**The thickness of a film with (110) faces at which MgCdSe2 (I-42d) attains a chosen band gap**

For MgCdSe2 (I-42d), we searched for the thickness of a film with (110) faces that brings the band gap to 3.538 eV, allowing a deviation of 0.030 eV, using PBE0@PBE as implemented in GPAW 26.7.0. We used structures that had previously been relaxed with PBEsol. Runs are available at 4.2, 6.4, 8.5 and 10.6 Å and at no other settings.

Beginning at 8.5 Å, we find 3.623 eV.
The result is above the target, but from one run the direction to take is unclear. A run at 6.4 Å gives 3.652 eV.
The last step went the wrong way, so the next run is on the other side, at 10.6 Å. It gives 3.523 eV.
This meets the target of 3.538 eV within the tolerance, which concludes the search.